The maximum zone-centre phonon frequency without LO shift of crystals that contain niobium and a search for a target value

The task is to find, among 8 crystals that contain niobium, a crystal with a maximum zone-centre phonon frequency without LO shift of 328.26 cm⁻¹. The tolerance is 20.00 cm⁻¹. The calculations use PBEsol in the unnamed code, one candidate at a time. The mean atomic mass of all candidates is already available. It is listed below.

| candidate | mean atomic mass (u) |
|---|---|
| Ti2NbAl5 (P4/mmm) | 40.4 |
| NbMo3 (P4/mmm) | 95.2 |
| TaNbMo2 (P2/m) | 116.4 |
| Sr2ZrNbO6 (P4/mmm) | 45.5 |
| TiNbAl2Ru4 (R-3m) | 74.9 |
| NbAlPC (P3m1) | 40.7 |
| NbIr3 (Cu3Au type) | 167.4 |
| NbAl6W (Cmmm) | 54.8 |

Among crystals that contain niobium, a higher mean atomic mass mostly goes with a lower maximum zone-centre phonon frequency without LO shift. Earlier results show this. We use it to choose the next candidate.

First, NbMo3 is calculated. Its maximum zone-centre phonon frequency without LO shift is 272.43 cm⁻¹. Since the result is too low, the next candidate has a lower mean atomic mass. It is TiNbAl2Ru4, whose mean atomic mass is 74.9 u. The calculation gives 323.19 cm⁻¹. This crystal meets the target within the tolerance. No further candidates are needed.